**The density of crystals that contain silicon: a screening**

Calculations with PBEsol in Quantum ESPRESSO 7.5, one candidate at a time, should find which of 10 crystals that contain silicon has a density of 2.057 g/cm³ within 0.300 g/cm³.

The following table shows the mean atomic mass, known in advance for every candidate.

```
candidate,structure,mean atomic mass (u)
Mo5SiB2,I4/mcm,66
ZrTi2NbSi4,Pmmm,49
Cu2HgSiTe4,I-42m,108
Mn2ReSi,Heusler,81
Si5Sn3,P-43m,62
Zr3Si3N8,R-3m,34
ZrSiGe2,P3m1,66
CoNi2Pd3Si3,I-4m2,64
SiS2,P6_222,31
PdPt3Si3Ge,Pm,106
```

Earlier results for crystals that contain silicon guide the search. In these crystals, the density is mostly higher when the mean atomic mass is higher.

The search starts with PdPt3Si3Ge, whose density comes out as 11.667 g/cm³.

This is too high, so the next candidate has a lower mean atomic mass: SiS2, with 31 u. It gives 1.960 g/cm³.

With this result, the search has found the crystal it needs.